We look for the biaxial strain in the (100) plane that brings the minimum direct gap of MgZnSe2 (P-4m2) to 2.533 eV, within 0.006 eV, using HSE06@PBE calculations in GPAW. Relaxation of the structures was done first, with PBE. The accessible settings are limited to -0.5, 0, +0.5 and +1 %.

A first run at +0.5 % yields 2.595 eV.

Since the value is too high and the direction is not yet known, the next run is at −0.5 %. It gives 2.653 eV.

Wrong direction. Going to the other side, to +1 %, gives 2.536 eV.

This lies within the tolerance of the target, so no further run is needed. Total: three runs.